Screening crystals of space group R3m that contain phosphorus for a target elastic constant C33

We look for a crystal among 11 crystals of space group R3m that contain phosphorus whose elastic constant C33 is 151.48 GPa, to within 5.00 GPa. Each candidate is calculated in turn, using PET-MAD-S 1.6+D3(BJ) in UPET.

For each candidate, the formation energy is already available from earlier calculations. These values are collected in the following table.

| candidate | formation energy (eV/atom) |
|---|---|
| GaBP2 | -0.26 |
| SnPbBiP | 0.09 |
| CdHgPCl | -0.38 |
| Ga5SbAs2P2 | -0.38 |
| SnPbSbP | 0.05 |
| In8As5P3 | -0.36 |
| In2SbP | -0.23 |
| Al2AsP | -0.65 |
| SnPbAsP | -0.02 |
| Al5Sb2P3 | -0.44 |
| Ga3In2As4P | -0.40 |

Earlier results indicate a rule for crystals of space group R3m that contain phosphorus. Those with a higher formation energy mostly show a lower elastic constant C33. The search relies on this rule.

1. We start with In2SbP. The calculation gives 102.19 GPa.
2. The value is below the target. The next candidate needs a lower formation energy. In8As5P3 has -0.36 eV/atom and gives 111.07 GPa.
3. The target is higher than this result. A candidate with a lower formation energy is therefore chosen. Al5Sb2P3, at -0.44 eV/atom, gives 143.20 GPa.
4. The result falls short of the target. So we choose Al2AsP, whose formation energy is lower at -0.65 eV/atom. Its result is 153.16 GPa.

This crystal meets the requirement. The search ends after four runs.